For W3Mo5N8 (P-6m2), the pressure is varied until the lattice parameter c equals 22.480 Å within 0.010 Å. Each run uses PBEsol in VASP. Runs are possible only at the following settings: 0, 5, 10 and 20 GPa.

A first calculation at 0 GPa gives 22.768 Å.

The current value is too high. Since pressure usually shortens the lattice parameters, the next run moves to 10 GPa, which gives 22.617 Å.

The last two runs define a straight line that meets the target at about 19.1 GPa. At 20 GPa, the nearest setting available, the result is 22.480 Å.

This is within the tolerance of the target, and the search stops after three runs.